Our goal is a crystal with a surface energy of 0.52 J/m², allowing 0.05 J/m² either way. There are 12 films with (110) faces that contain antimony to choose from, and each calculation, done with PET-OMat-S in UPET, covers one of them. Here is the mean nearest-neighbour distance of each candidate, taken from earlier calculations.

```
candidate     crystal structure    film  mean nearest-neighbour distance (Å)
MnSb4(110)                 C2/m   3.9 Å                                 2.71
TaCoSb(110)        half-Heusler   6.3 Å                                 2.53
ZnSnSb2(110)              I-42d   6.7 Å                                 2.72
CdAuSb(110)        half-Heusler   7.1 Å                                 2.81
AlSb(110)           zinc blende  13.2 Å                                 2.68
GeSnSb2(110)              I-42d   8.6 Å                                 2.84
IrSbS(110)               Pmn2_1  12.1 Å                                 2.44
MgCuSb(110)        half-Heusler   4.4 Å                                 2.57
Mg2SbN3(110)             Cmc2_1  10.2 Å                                 2.01
CoOsSb4(110)               P2/m   8.5 Å                                 2.52
FeSb2(110)                 Pnnm   8.6 Å                                 2.56
NbFeSb(110)        half-Heusler   4.2 Å                                 2.37
```

Earlier results for films with (110) faces that contain antimony show that those with a larger mean nearest-neighbour distance mostly have a lower surface energy. We use this to guide the choice.

We start with NbFeSb(110), which gives 1.65 J/m². Too high a result points to a larger mean nearest-neighbour distance, and GeSnSb2(110), at 2.84 Å, is calculated next, yielding 0.25 J/m². A straight line through the last two results puts the target at a mean nearest-neighbour distance of about 2.75 Å. Of the remaining candidates, ZnSnSb2(110) comes nearest (2.72 Å), and it gives 0.43 J/m². A linear estimate from the last two results suggests a mean nearest-neighbour distance of roughly 2.66 Å. We take AlSb(110), whose mean nearest-neighbour distance of 2.68 Å is nearest, and get 0.55 J/m². That matches the target of 0.52 J/m², so the search ends with this crystal.